On the choice of pressure for a specified c-axis Drude plasma energy in Be (hcp)

The question is at which pressure the c-axis Drude plasma energy of Be (hcp) reaches 4.925 eV, within 0.005 eV. It is answered by calculations with PBEsol in VASP. At settings other than 0, 4, 8, 12 and 16 GPa, no runs could be done.

The calculation at 0 GPa serves as a starting point and gives 4.785 eV.

The value from the first run is too low, and that run used the extreme setting. Accordingly, the search continues on the one remaining side with 4 GPa, which gives 4.843 eV.

A straight line through the last two runs reaches the target at about 9.7 GPa. The nearest available setting is 8 GPa, which gives 4.886 eV.

Drawing a straight line through the two most recent results gives an estimate of about 11.6 GPa. At the nearest available setting, 12 GPa, the value is 4.926 eV.

The result therefore agrees with the target of 4.925 eV within the tolerance, and no further run is needed.

The runs are summarized below in the order in which they were performed.

| pressure (GPa) | c-axis Drude plasma energy (eV) |
|---|---|
| 0 | 4.785 |
| 4 | 4.843 |
| 8 | 4.886 |
| 12 | 4.926 |